This workflow looks for the biaxial strain in the (001) plane that brings the volume per atom of Si2GeSnO8 (Cmm2) to 9.395 Å³, with a tolerance of 0.020 Å³. The calculations use MACE-MPA-0 in MACE 0.3.16. No run can be made at settings other than -3, -2, -1 and 0 %.

The starting point is 0 %, and the result there is 9.521 Å³. The current result is too high. Since stretching a crystal usually gives it more volume, the next setting is chosen on the side that corrects this, which is −2 %. It gives 9.260 Å³. A straight line through the last two runs reaches the target at about −1.0 %. The nearest available setting is −1 %, which gives 9.388 Å³. This result is within the tolerance, so the search ends here.